**Screening of crystals that contain indium for bulk modulus**

Which of 10 crystals that contain indium has a bulk modulus of 89.1 GPa, within 4.0 GPa? The bulk modulus is calculated for one candidate at a time with MACE-MPA-0 in MACE.

For each candidate, the formation energy from earlier calculations is as follows.

```
candidate   structure  formation energy (eV/atom)
Sc2GaInSe6         R3                     −1.0129
ScGaInSb3        I4mm                     −0.2632
Li4GaIn2As       R-3m                     −0.3224
Ga2InB2P5       I-4m2                     −0.1172
Sc2GaInS6          R3                     −1.1611
InAgSn2         P-6m2                      0.0557
ScIn3O6           R32                     −2.1987
InPd5           P-62m                     −0.3088
In2Cu2O5     P6_3/mmc                     −1.0874
LuGaIn2O6       P-6m2                     −2.2510
```

Among crystals that contain indium, a higher formation energy has mostly gone with a lower bulk modulus in earlier results. The choice of candidates follows this rule.

ScIn3O6 is taken first and gives 157.0 GPa. Too high, so the search turns to a higher formation energy, choosing In2Cu2O5 (−1.0874 eV/atom), which gives 125.0 GPa. The value is too high. InPd5 is calculated next, because its formation energy of −0.3088 eV/atom is higher. The result is 142.4 GPa. InPd5 moves the result away from the target, so more than formation energy matters. To lower the result, Ga2InB2P5, with a higher formation energy of −0.1172 eV/atom, is calculated next: 86.9 GPa. It is thus the crystal sought, found after four runs.